We searched for the share of Ca replaced by Pb that brings the lattice parameter a of CaF2 (fluorite) to 5.827 Å within 0.020 Å, using HSE06 in the unnamed plane-wave code. No setting other than 0, 25, 50, 75 and 100 % can be run.

At 50 %, the starting value is 5.717 Å.

This falls short of the target, but a single run cannot show the direction. At 75 %, the second run yields 5.835 Å.

The target, 5.827 Å, is met within tolerance, and the search ends.